We want the shear strain between [110] and [001] at which ZnS (zinc blende) has a mean nearest-neighbour distance of 2.3099 Å, to within 0.0007 Å. The runs use PBEsol in VASP 6.6.1. The available settings are 0, +1.5, +3 and +4.5 %. There are no runs at any other setting.

We start at +4.5 %. That gives 2.3085 Å.

Too low at an extreme setting means the search can only move one way. The next run uses +1.5 % and returns 2.3161 Å.

Since the target lies between the values at +1.5 % and +4.5 %, we pick +3 % from that range. Result: 2.3120 Å.

The results for +3 % and +4.5 %, two neighbouring settings, lie on either side of 2.3099 Å. Neither is within the tolerance. Closest is +4.5 %, at 2.3085 Å. Joining the two results with a straight line, the target is reached at about +3.9 %.